# The volume per atom of crystals of space group Fmm2: a screening study

We search 13 crystals of space group Fmm2 for a crystal whose volume per atom is 27.6 Å³ to within 2.0 Å³. Each candidate is calculated separately with PBE, using VASP.

The mean atomic mass of each candidate is already known and is listed below.

| candidate | mean atomic mass (u) |
|---|---|
| BO | 13.4 |
| Ni3Si | 51.0 |
| GeSb2Te4 | 118.1 |
| Pt | 195.1 |
| Rh3Os5 | 157.5 |
| Sn2Sb2Te | 121.7 |
| PbSe | 143.1 |
| Mg2C3 | 16.9 |
| TaBiO | 135.3 |
| Pb4Te3Se | 161.3 |
| Ga3O2 | 48.2 |
| ZnCd3Se2S2 | 78.1 |
| I | 126.9 |

Among crystals of space group Fmm2, a higher mean atomic mass has mostly gone with a larger volume per atom in earlier results. This guides which candidate to try next.

1. First, I is calculated, with a result of 59.6 Å³.
2. Since the result is above the target, the next candidate should have a lower mean atomic mass. We choose Mg2C3 (16.9 u), which gives 11.1 Å³.
3. We next take Ni3Si, whose mean atomic mass of 51.0 u is closest to the linear estimate of 54.3 u from the last two results. It gives 11.0 Å³.
4. With Ni3Si, the result moved the wrong way. The rule of thumb is only a rough guide, and the mean atomic mass is not all that matters. We carry on. Since the result is below the target, the next candidate should have a higher mean atomic mass. We choose GeSb2Te4 (118.1 u), which gives 34.2 Å³.
5. From a straight line through the two most recent results, the target corresponds to a mean atomic mass of about 99.0 u. The closest remaining crystal is ZnCd3Se2S2 (78.1 u), with a result of 26.3 Å³.

The result is within the tolerance, so this is the crystal we were looking for.